AlSb (wurtzite): the biaxial strain in the (0001) plane that gives a strain normal to the plane of 1.20 % within 0.10 % is sought. Each run uses PBE in VASP 6.6.1. Only -2.4, -1.2, +1.2 and +2.4 % are open for calculation.

First run at +1.2 % gives -0.51 %. As a crystal that is stretched in a plane usually gets thinner across it, a value that is too low calls for a step toward -1.2 %. That run gives 0.55 %.

The last two runs put the target at about -2.7 % on a straight line. The closest setting, -2.4 %, gives 1.13 %. This is within tolerance of the target, so the search ends.

For reference, the full sequence of runs is collected in the following table.

```
strain (%)  normal strain (%)
1.2                     -0.51
-1.2                     0.55
-2.4                     1.13
```